## Screening crystals of space group I-4m2 that contain arsenic for a given lattice parameter a

Target: lattice parameter a = 4.2184 Å ± 0.0100 Å. Candidates: 10 crystals of space group I-4m2 that contain arsenic. Method: PBE+D3(BJ) in GPAW 26.7.0, one candidate per run.

For every candidate the mean atomic mass is available in advance:

| candidate | mean atomic mass (u) |
|---|---|
| Al3As2P | 44 |
| GaIn2As3 | 87 |
| AlIn2As3 | 80 |
| In3As2P | 88 |
| Al2GaAs2P | 51 |
| Ga3As2P | 65 |
| In3SbAs2 | 103 |
| Al3SbAs2 | 59 |
| In3AsP2 | 80 |
| Ga3SbAs2 | 80 |

Among crystals of space group I-4m2 that contain arsenic, a higher mean atomic mass has in earlier results mostly gone with a larger lattice parameter a. The choice of candidates follows this rule. Starting with Al3As2P, the calculated lattice parameter a is 3.9604 Å. The value is below the target, which calls for a higher mean atomic mass. AlIn2As3, at 80 u, gives 4.2062 Å. Too low. Next: GaIn2As3, with a higher mean atomic mass (87 u). Result: 4.2168 Å. This is the crystal sought. The search is complete after three runs.